We want the in-plane stress of CoNi2S4 (spinel) to come to 5.54 GPa, give or take 0.60 GPa, and we look for the biaxial strain in the (001) plane that does this. Each run is a PET-OMAD-S calculation in UPET 0.3.1. The available settings are -2.4, -1.2, +1.2 and +2.4 %, and no others can be used for a run.

We begin with −2.4 %, which gives −6.88 GPa. So far the result is too low. We know that more stretching needs more tensile stress, and this tells us which side to move to. The next setting is −1.2 %, and it gives −3.76 GPa. Fitting a straight line through the last two results gives about +2.4 %. The next run is at +2.4 %, as close as we can get, and it gives 5.63 GPa. This matches the target of 5.54 GPa within the tolerance, so the search stops after three runs.